The task is to find the biaxial strain in its plane at which WTeSe (single layer) has a mean nearest-neighbour distance of 2.603 Å, to within 0.001 Å. The answer is sought through PET-MAD-S 1.6 calculations in UPET. Results can be obtained at -2.4, -1.2, 0, +1.2 and +2.4 % and at no other setting.

At 0 %, the starting point, the result is 2.589 Å.

It is known that stretching a crystal usually moves its atoms apart. With the current value too low, the appropriate next setting is therefore +2.4 %, giving 2.604 Å.

This falls within the tolerance of the target, so the search ends.